Using VASP 6.6.1 with HSE06, we calculate the formation energy of 10 crystals of three elements one at a time, until one reaches -2.6446 eV/atom within 0.0900 eV/atom. Below, the candidates are listed with their mean atomic mass, which we know beforehand.

```
candidate,mean atomic mass (u)
PtIrSi (half-Heusler),138
GaIn6P7 (R3),70
Mg4VO5 (I4/m),23
ScInS2 (R3m),56
BaNiF6 (R-3m),39
ZnPb4Te5 (C2/m),153
Ba2SrS3 (Immm),76
Al2SbAs (P3m1),63
Ta2ZnO6 (P4_2/mnm),58
AlAgTe2 (I-42d),98
```

Among crystals of three elements, a higher mean atomic mass has mostly gone together with a higher formation energy in earlier results. This helps us decide which candidate to try next.

1. Our starting candidate is Ba2SrS3. Its formation energy turns out to be -2.2858 eV/atom.
2. The result is above the target. We therefore choose a candidate with a lower mean atomic mass, namely Al2SbAs at 63 u, and obtain -0.4148 eV/atom.
3. The result for Al2SbAs moved away from the target, against the rule of thumb, so the mean atomic mass is not all that counts. We continue the search. We are above the target, and a crystal with a lower mean atomic mass comes next: Mg4VO5, at 23 u. Its result is -2.7774 eV/atom.
4. From a linear estimate based on the last two runs, the target should lie at a mean atomic mass near 25 u. The closest candidate left is BaNiF6, with 39 u. Its result is -2.6019 eV/atom.

The result lies within the tolerance, which makes this the crystal sought. No further candidates need to be checked.